Search for a target ionisation energy among single layers

This section identifies which of 12 single layers has an ionisation energy of 6.0 eV, within 0.1 eV. The ionisation energy is calculated for one candidate at a time with r2SCAN in VASP.

Values of band gap for the candidates, obtained in earlier calculations, are collected in the table below.

```
candidate      band gap (eV)
Sn3Te2Se4               0.22
In4Te2SeS               1.73
Zn3CdBr8                4.07
SnO2                    3.38
HgCl2                   2.89
CdCl2                   4.65
WO2                     1.50
MgI2                    4.27
ZrSe2                   0.90
Pt2SnTe2Se2S2           1.50
W3Se4S2                 1.72
ZnCl2                   5.36
```

The choice of candidates rests on a trend seen in earlier results for single layers, where a larger band gap mostly comes with a higher ionisation energy. For the first candidate, WO2, the calculation gives 6.6 eV. This is too high, so a crystal with a smaller band gap is taken next: ZrSe2, whose band gap is 0.90 eV. It gives 6.0 eV. With its result inside the tolerance, this crystal is the one sought, and no further candidates are examined.